This entry tracks a search over pressure for GaN (wurtzite). The target is a lattice parameter a of 3.1823 Å within 0.0020 Å, and each run uses Tersoff in LAMMPS 22 Jul 2025. We can run at 0, 2.5, 5, 7.5 and 10 GPa, with nothing in between.

First run at 7.5 GPa: 3.1458 Å. Current result is too low, and pressure usually shortens the lattice parameters. That points to 5 GPa, which comes out at 3.1569 Å. Drawing a straight line through the two latest results puts the target at about -0.7 GPa, so 0 GPa is used as the nearest available setting. Result: 3.1809 Å. That is within tolerance, so the search stops here.